At which biaxial strain in the (110) plane does the density of Si3N4 (Fd-3m) reach 3.91 g/cm³, within 0.01 g/cm³? Calculations with PBEsol in VASP are used to answer this question. Within this study, a crystal can be computed at -1.6, -0.8, 0, +0.8 and +1.6 % only.

The search begins at 0 %, where the result is 4.01 g/cm³. It is well established that stretching a crystal usually lowers its density. As the current result was too high, the setting +0.8 % was the sensible next choice, and it returned 3.96 g/cm³.

Drawing a straight line through the last two points places the target near +1.60 %. The run is made at +1.6 %, the nearest possible setting, and returns 3.90 g/cm³. With this result inside the tolerance, the search is complete after three runs.